Si3Ge (P2_1/m): control of the minimum direct gap by variation of the pressure

The question addressed here is which pressure yields a minimum direct gap of 0.245 eV for Si3Ge (P2_1/m), within 0.005 eV. It is answered by PBE calculations in GPAW. The settings accessible to the calculations are restricted to 0, 1.5, 3 and 4.5 GPa.

Starting at 0 GPa, the calculation yields 0.310 eV. Since the value at the extreme setting used first was too high, the search was continued on the only remaining side, with 1.5 GPa. A value of 0.279 eV was obtained. The straight line through the two latest values crosses the target at roughly 3.1 GPa. Accordingly, 3 GPa is chosen as the nearest available setting, and 0.248 eV is obtained. The search ends at 3 GPa, which gives 0.248 eV and thus meets the target after three runs.